# Which of the crystals of space group P-3m1 reaches a chosen formation energy

Among 10 crystals of space group P-3m1, we seek a formation energy of -1.91 eV/atom, allowing a deviation of 0.10 eV/atom. Calculations with PBEsol in VASP proceed one candidate at a time.

Earlier calculations give the mean nearest-neighbour distance of each candidate, as the following table lists.

| candidate | mean nearest-neighbour distance (Å) |
|---|---|
| Li2CuAgF4 | 2.08 |
| Ba3CaRu2S9 | 2.54 |
| Sr3Hf2NbO9 | 2.19 |
| Bi2Se | 3.01 |
| MnZnSe2 | 2.65 |
| CsFeMo2O8 | 1.90 |
| HfTa2N3 | 2.20 |
| ScTiAl2O6 | 1.91 |
| LiFeS2 | 2.33 |
| Sc5RuN6 | 2.20 |

For crystals of space group P-3m1, previous results indicate that mean nearest-neighbour distance and formation energy mostly rise together, so that a larger mean nearest-neighbour distance points to a higher formation energy. This serves as a guide in the search.

We take Sc5RuN6 first and obtain a formation energy of -1.70 eV/atom.

Since the result exceeds the target, the next candidate has a smaller mean nearest-neighbour distance. We take Li2CuAgF4 (2.08 Å) and find -1.90 eV/atom.

The crystal therefore satisfies the condition, and the search stops here.